## Search over pressure for a set minimum direct gap of CsInO2 (P6_3/mmc)

The question is which pressure brings the minimum direct gap of CsInO2 (P6_3/mmc) to 2.208 eV, within 0.040 eV. Calculations with WC in FLEUR answer it. These calculations start from structures relaxed with PBEsol. Runs are possible only at 0, 4, 8 and 16 GPa.

Starting at 0 GPa yields 2.101 eV.

The first setting lay at the edge of the range. The resulting value was too low. The search could only continue in one direction. It continued with 8 GPa. The value there is 2.441 eV.

A straight line through the last two runs reaches the target near 2.5 GPa. The nearest available setting is 4 GPa. It gives 2.284 eV.

No available setting hits 2.208 eV within the tolerance. The target lies between the results for 0 GPa and 4 GPa. The closest is 4 GPa, with 2.284 eV. Interpolating linearly between 0 GPa and 4 GPa gives about 2.3 GPa.